This entry searches 13 crystals of four elements for a mean nearest-neighbour distance of 2.9817 Å, within 0.0400 Å. Each candidate is calculated in turn with RPBE+D3 in VASP. The mean atomic mass is available for all candidates before the search. The list follows.

```
candidate	structure	mean atomic mass (u)
BiSbTeSe2	R3m	123.26
ZnCdSn2O6	R3	51.12
AlGaCdTe4	I-4	102.79
In3SbAsP	Cm	95.35
BiSbTe2Se	R3m	132.98
ZnCdGeS4	Imma	54.09
Al2GaInO6	R3	33.45
AlGaIn2Se6	P-6m2	80.02
AlGaIn2S6	P-6m2	51.87
GaInCu2Se4	I-4	78.44
MgZn2CdTe4	Pm	97.23
AlGaIn2O6	P-6m2	42.23
Bi2TeSeS	Pm	131.32
```

For crystals of four elements, the mean atomic mass and the mean nearest-neighbour distance mostly rise together. Earlier results show this. The choice of the next candidate follows it.

The first candidate is GaInCu2Se4. Its mean nearest-neighbour distance comes out at 2.4426 Å. Below the target. The search turns to Bi2TeSeS, whose mean atomic mass is 131.32 u, a higher value. Its result is 2.9099 Å. The value falls short. Moving to a higher mean atomic mass, the next candidate is BiSbTe2Se (132.98 u). It gives 3.0009 Å. This crystal is the one sought. The search ends.